### Identifying a crystal with a given substitution energy among phosphorus-doped crystals

To determine which of 8 phosphorus-doped crystals has a substitution energy of 3.60 eV (tolerance 0.20 eV), successive HSE06 calculations were performed in the unnamed plane-wave code, one candidate at a time.

For reference, the previously calculated change in volume per atom of each candidate is given in the table.

| candidate | crystal structure | defect | change in volume (%) |
|---|---|---|---|
| InAs | rock salt | P-doped, cell of 32 atoms | -0.64 |
| LaAsO4 | I4_1/a | P-doped, cell of 60 atoms | -0.63 |
| ZnIn2SnAs4 | I-42m | P-doped, cell of 32 atoms | -0.68 |
| Ti5Se4 | I4/m | P-doped, cell of 27 atoms | -0.21 |
| Cu2GeSe2S | Cmc2_1 | P-doped, cell of 36 atoms | -0.21 |
| YB4 | P4/mbm | P-doped, cell of 40 atoms | 2.49 |
| Ca2Ta2O7 | Fd-3m | P-doped, cell of 44 atoms | 3.14 |
| Ca2SnO4 | Pbam | P-doped, cell of 28 atoms | 5.58 |

For phosphorus-doped crystals, previous calculations indicate that those with a larger change in volume per atom mostly also have a higher substitution energy, and the next candidate was chosen on this basis. We began with P-doped InAs, for which the substitution energy was calculated to be 0.16 eV. To raise the value, a candidate with a larger change in volume per atom was selected. P-doped YB4, with 2.49 %, gave 3.73 eV. The target is met by P-doped YB4, with a value of 3.73 eV, after two runs.